Using Stillinger-Weber in LAMMPS, we search for the biaxial strain in the (10-10) plane that gives ZnHgTeSe (R3m) a mean nearest-neighbour distance of 2.5602 Å, within 0.0020 Å. Calculations were possible only at -3, -2, -1 and 0 %.

At -1 %, the first calculation gives 2.5810 Å. The value so far is too high. Since stretching a crystal usually moves its atoms apart, the next setting should lie on the side that corrects this, so we try -2 %, which gives 2.5703 Å. The straight line through the last two points meets the target at roughly -2.9 %. At -3 %, the closest available setting, the result is 2.5598 Å. That is close enough to the target of 2.5602 Å, and the search stops after three runs.

To keep track of them, the runs are listed here in the same order in which they were done.

```
strain (%)  mean nearest-neighbour distance (Å)
-1                                       2.5810
-2                                       2.5703
-3                                       2.5598
```